Among 10 crystals of two elements, we look for a band gap of 2.22 eV, allowing 0.10 eV. Candidates are calculated one after another with revTPSS in VASP. The crystal structures were relaxed beforehand with HSE06. The mean atomic mass is already known for each candidate and is listed below.

| candidate | mean atomic mass (u) |
|---|---|
| MgTe (NiAs type) | 75.95 |
| GeN2 (Pa-3) | 33.55 |
| Ta2O5 (Cmmm) | 63.13 |
| SiTe2 (P4_12_12) | 94.43 |
| SiO2 (P6_222) | 20.03 |
| ZnSe (R3m) | 72.18 |
| SnO2 (Pa-3) | 50.24 |
| Ta2O5 (Pbam) | 63.13 |
| ZnTe (R3m) | 96.49 |
| ZrO2 (Pca2_1) | 41.07 |

For crystals of two elements, earlier results suggest that the band gap is mostly smaller where the mean atomic mass is higher, and the search follows this trend.

Starting with SiTe2, we obtain a band gap of 0.87 eV. The value is too low, and ZnSe, having a lower mean atomic mass of 72.18 u, is therefore examined. It gives 1.46 eV. By a linear estimate the target lies at a mean atomic mass of about 43.52 u. ZrO2 (41.07 u) is the nearest candidate left and gives 4.00 eV. The result is above the target. Next is Ta2O5 (Cmmm), with a higher mean atomic mass of 63.13 u, giving 2.27 eV. This is the crystal we were after, which completes the search.